Which of 12 crystals that contain chlorine has a volume per atom of 33.616 Å³, within 0.700 Å³? We calculate the volume per atom one candidate at a time with PBEsol in Quantum ESPRESSO 7.5. Below, each candidate is listed with its mean atomic mass, which we already know.

| candidate | structure | mean atomic mass (u) |
|---|---|---|
| AlCuCl4 | P-42c | 38.72 |
| Y2PBrCl2 | Pmmm | 59.93 |
| NaSr2ClO6 | Fm-3m | 32.97 |
| Sr3SbCl3 | Pm-3m | 70.14 |
| RbClO3 | R3m | 33.78 |
| Cs2Pb2BrCl5 | Cmmm | 93.74 |
| Sr2H2BrCl | P4mm | 48.77 |
| CuAuICl | Pmm2 | 105.72 |
| Cu2BrCl | Amm2 | 60.61 |
| Cs2YAgCl6 | Fm-3m | 67.53 |
| Cd2BiCl | R3m | 117.31 |
| Ca6As2Br3Cl3 | P-4m2 | 52.60 |

In earlier results for crystals that contain chlorine, mean atomic mass and volume per atom mostly rise together: a higher mean atomic mass tends to mean a larger volume per atom.

We start with Cs2YAgCl6, whose volume per atom comes out as 29.521 Å³.

The value falls short, so we look for a higher mean atomic mass. Cs2Pb2BrCl5 has 93.74 u and gives 36.465 Å³.

Too high. We move to Sr3SbCl3, whose mean atomic mass is lower at 70.14 u, and get 34.193 Å³.

This is close enough, so the search ends with this crystal after three runs.